For Si3GeSn2N8 (Pm), which biaxial strain in the (001) plane gives a density of 4.733 g/cm³ within 0.004 g/cm³? Calculations with PBEsol in VASP 6.6.1 decide. Restriction: the setting is limited to -0.5, 0, +0.5 and +1 %.

First result, at 0 %, is 4.762 g/cm³. The value is too high. Given that stretching a crystal usually lowers its density, the appropriate next setting is +1 %. The run with +1 % gives 4.707 g/cm³. By a straight line through the last two points, the target lies at about +0.53 %. Next run at +0.5 %, the nearest possible setting, gives 4.735 g/cm³. This is within the tolerance, and the search ends.

Summary of runs in the sequence carried out:

```
strain (%)  density (g/cm³)
0                     4.762
1                     4.707
0.5                   4.735
```